The aim here is to find the strain along [0001] under uniaxial stress at which the effective hole mass of InAlN2 (P3m1) reaches 0.48 mₑ, within 0.01 mₑ. Calculations with PBEsol in Quantum ESPRESSO provide the answer. Because runs can only be performed at -3, -1.5, 0, +1.5 and +3 %, the question comes down to choosing among these settings.

Starting at 0 %, the calculation returns 0.39 mₑ. Since the value is too low and the direction is not yet known, a second run is made at −1.5 %. It yields 0.43 mₑ. On a linear estimate, the target lies at about −3.4 %. The nearest setting that can be used is −3 %, and it gives 0.48 mₑ. This result is close enough to the target of 0.48 mₑ, and the search stops.